# Finding a target minimum direct gap among crystals of three elements

The task is to find a crystal with a minimum direct gap of 2.65 eV, within 0.10 eV. There are 14 crystals of three elements to choose from. We calculate them one by one with PBEsol in SIESTA 5.4.2. We did not relax the structures again. They had been relaxed with r2SCAN before. For each candidate we already know the mean atomic mass:

| candidate | structure | mean atomic mass (u) |
|---|---|---|
| WSO6 | Cmmm | 39.0 |
| Al3Ga5N8 | P3m1 | 33.9 |
| Al2SbP | P3m1 | 51.7 |
| Al2BN3 | P6_3mc | 17.8 |
| SiGeO4 | I4_1md | 27.5 |
| W3MoO12 | Cm | 52.5 |
| Rb3Ag3As2 | R-3m | 91.2 |
| AlInAs2 | P-4m2 | 72.9 |
| Ga2CdS4 | spinel | 54.3 |
| Hf2SnO6 | P-3m1 | 63.5 |
| YAl4N5 | C2/m | 26.7 |
| ScGaO3 | R32 | 32.5 |
| Ga8As5P3 | P2 | 64.1 |
| Si4SnC5 | P3m1 | 29.1 |

Among crystals of three elements, a higher mean atomic mass mostly goes with a smaller minimum direct gap. Earlier results show this. It guides our choice.

1. The first candidate is ScGaO3. Its minimum direct gap comes out as 3.85 eV.
2. Too high. We need a higher mean atomic mass, so we take W3MoO12 (52.5 u). It gives 1.04 eV.
3. The straight line through the last two results reaches the target at a mean atomic mass of about 41.0 u, and WSO6 (39.0 u) is closest among those left. It gives 0.93 eV.
4. Against the rule of thumb, WSO6 takes us away from the target. The mean atomic mass is not the only factor. The search continues. Since the value was too low, the next candidate had a lower mean atomic mass. This was Al3Ga5N8, with a mean atomic mass of 33.9 u, and it gave 2.62 eV.

So this is the crystal we were looking for.